### Finding the biaxial strain in the (001) plane that gives CePd2Si2 (I4/mmm) a chosen density

Our task is to find the biaxial strain in the (001) plane for which the density of CePd2Si2 (I4/mmm) comes to 8.03 g/cm³, allowing a deviation of 0.01 g/cm³. The calculations are done with PBEsol in VASP. The available settings are -2.4, -1.6, -0.8 and 0 %. Any answer therefore has to be one of these values.

A first run at 0 % returns 7.97 g/cm³. The result so far is too low. Since stretching a crystal usually lowers its density, the next setting should lie on the side that corrects this, so we ran −0.8 %, which gave 8.03 g/cm³. The value is within the tolerance, which completes the search after two runs.